Which of 14 point defects in crystals that contain nitrogen has a defect formation energy of 4.5 eV, within 0.3 eV? We calculate defect formation energy for one candidate at a time, at the PBE level with Quantum ESPRESSO.

As a starting point, the table below gives the outward shift of the neighbours of each candidate from earlier calculations.

| candidate | crystal structure | defect | mean outward shift of neighbours (Å) |
|---|---|---|---|
| HfTiN | Cmmm | N vacancy (next to 2 Hf and 4 Ti), cell of 23 atoms | 0.05 |
| ScInN2 | R-3m | In vacancy, +2% biaxial strain in the (0001) plane, cell of 27 atoms | 0.15 |
| InAlN2 | Pmc2_1 | In vacancy, cell of 31 atoms | 0.17 |
| Ge2SiN4 | P2_1/m | Si-on-Ge antisite (site 1 of 2), cell of 28 atoms | −0.08 |
| V3CN2 | P-3m1 | V vacancy (next to 6 N), cell of 23 atoms | 0.03 |
| Al3InN4 | Pm-3m | Al vacancy, cell of 31 atoms | 0.19 |
| HfN | rock salt | Hf vacancy, cell of 31 atoms | 0.06 |
| ZrHf2TiN4 | Pmm2 | N vacancy (site 1 of 4), cell of 31 atoms | 0.03 |
| WMoN2 | P6_3/mmc | Mo-on-W antisite, cell of 32 atoms | 0.01 |
| Ga3AlN4 | P-43m | Al vacancy, cell of 31 atoms | 0.25 |
| Ta2NbN3 | P-6 | Ta-on-Nb antisite, cell of 36 atoms | −0.01 |
| YSc6InN8 | Cmmm | N vacancy (next to 1 In and 5 Sc), cell of 31 atoms | 0.05 |
| ScAlN2 | P3m1 | N vacancy (next to 3 Al and 1 Sc), cell of 35 atoms | 0.05 |
| B2PN | P3m1 | P-on-B antisite (3-fold site), cell of 36 atoms | 0.36 |

Guided by earlier results for point defects in crystals that contain nitrogen, in which a larger outward shift of the neighbours mostly accompanies a higher defect formation energy, the search picks candidates accordingly.

The calculation for the N vacancy in ZrHf2TiN4 comes first and returns 3.3 eV. Since the value is too low, the Hf vacancy in HfN is tried next, having a larger outward shift of the neighbours of 0.06 Å. It yields −1.7 eV. For the Hf vacancy in HfN, the value departs from the target despite the guidance from outward shift of the neighbours. Other factors evidently matter, and the search goes on. Next is the Al vacancy in Ga3AlN4, whose outward shift of the neighbours of 0.25 Å is larger. Its result is 8.8 eV. A straight line through the last two results puts the target at an outward shift of the neighbours of about 0.17 Å. Closest among those left is the In vacancy in InAlN2 (0.17 Å), which gives 5.6 eV. From a straight line through the two latest points, the target lies near an outward shift of the neighbours of 0.14 Å. We calculate the In vacancy in ScInN2, at 0.15 Å, and obtain 4.3 eV. Since this agrees with the target of 4.5 eV, the search ends with this crystal.